We searched 11 indium vacancies for one with a defect formation energy of 1.2 eV, within 0.2 eV, calculating the defect formation energy of each candidate in turn with MACE-MPA-0 in MACE 0.3.16.

The outward shift of the neighbours of each candidate was already known from earlier calculations and is listed below.

```
candidate  crystal structure                                                defect  mean outward shift of neighbours (Å)
InAlSb2                P-4m2                          In vacancy, cell of 31 atoms                                -0.337
In2SbAs                  R3m  In vacancy (next to 1 As and 3 Sb), cell of 27 atoms                                -0.434
In5As3P2                Imm2           In vacancy (next to 4 As), cell of 29 atoms                                -0.310
AlIn2N3               Cmc2_1            In vacancy (site 2 of 2), cell of 23 atoms                                 0.158
InGaZnO4                 R3m                          In vacancy, cell of 27 atoms                                 0.284
ScInTe2                  R3m                          In vacancy, cell of 27 atoms                                 0.004
AlIn6As6P                 Cm            In vacancy (site 5 of 6), cell of 27 atoms                                -0.321
InN                 wurtzite                          In vacancy, cell of 35 atoms                                 0.154
InNi3Bi                P-6m2                          In vacancy, cell of 29 atoms                                 0.073
Al3In                 I4/mmm                          In vacancy, cell of 35 atoms                                -0.135
In4As3P                  R3m            In vacancy (site 4 of 4), cell of 31 atoms                                -0.305
```

Earlier results for indium vacancies showed that those with a larger outward shift of the neighbours mostly had a higher defect formation energy, and this guided the choice of candidates. The In vacancy in In5As3P2 was taken first, and its defect formation energy came out at 2.1 eV. Because the last result was too high, the In vacancy in In2SbAs, with a smaller outward shift of the neighbours of -0.434 Å, was calculated next and gave 1.3 eV. The calculation for the In vacancy in In2SbAs gave 1.3 eV, which met the target of 1.2 eV. In total, two runs were needed.